Which of these 8 films with (001) faces has an ionisation energy of 6.95 eV, within 0.20 eV? We find out by calculating one candidate after another with PBE in CP2K.

Earlier calculations give the band gap for each candidate, as follows.

\begin{tabular}{lrrr}
\hline
candidate & crystal structure & film & band gap (eV) \\
\hline
SrCaGe(001) & Pnma & 9.2 Å & 0.148 \\
HfGeO4(001) & I4\_1/a & 5.2 Å & 3.178 \\
ScN(001) & rock salt & 6.8 Å & 0.173 \\
NaLaO2(001) & I4\_1/amd & 11.4 Å & 2.259 \\
PbCO3(001) & Pnma & 12.8 Å & 3.125 \\
SrLiSbS3(001) & P2\_1/c & 12.1 Å & 1.804 \\
BaSiN2(001) & Cmce & 7.6 Å & 1.640 \\
SiGe2Sn(001) & C2/m & 7.1 Å, H-capped & 0.993 \\
\hline
\end{tabular}

In earlier results for films with (001) faces, band gap and ionisation energy mostly rise together: a larger band gap, a higher ionisation energy. That tells us where to look.

1. The first run, for SrCaGe(001), gives 2.41 eV.
2. The result is below the target, so we move to a larger band gap. PbCO3(001) has 3.125 eV and gives 5.82 eV.
3. Since that is too low, we pick a crystal with a larger band gap, namely HfGeO4(001) at 3.178 eV. It gives 7.34 eV.

After three runs, the search ends without a match. The rule behind the search, together with the results, puts the band gap of the wanted crystal between 3.125 eV and 3.178 eV, and no candidate we have not yet tried lies in that interval. The nearest result was for HfGeO4(001), with 7.34 eV.